# Lattice parameter c of GeSn3O4 (Cm) as a function of pressure, and where it meets the target

At what pressure does the lattice parameter c of GeSn3O4 (Cm) come to 11.3486 Å, within 0.0300 Å? The runs below, done with rVV10 in the unnamed plane-wave code, answer this. I should say that runs are possible at 0, 1, 2 and 3 GPa and at nothing in between.

The first run was at 1 GPa, with a result of 11.6807 Å. The value so far is too high. Since pressure usually shortens the lattice parameters, the next setting belongs on the side that corrects this, so I tried 3 GPa, which gives 11.3536 Å. That meets the target within the tolerance, so there was no need to go further. In all, the search used two runs.